I ask at which biaxial strain in the (0001) plane the strain normal to the plane of SiC (wurtzite) reaches -1.345 %, within 0.100 %, and answer it with CHGNet 0.3.0 calculations in the chgnet package. Only the settings -1.5, -0.75, +0.75 and +1.5 % are open to calculation.

I start at +0.75 % and obtain -0.713 %. I next try +1.5 %, because the current value is too high and a crystal that is stretched in a plane usually gets thinner across it. The run gives -1.297 %. This result lies close enough to -1.345 %, and the search ends after two runs.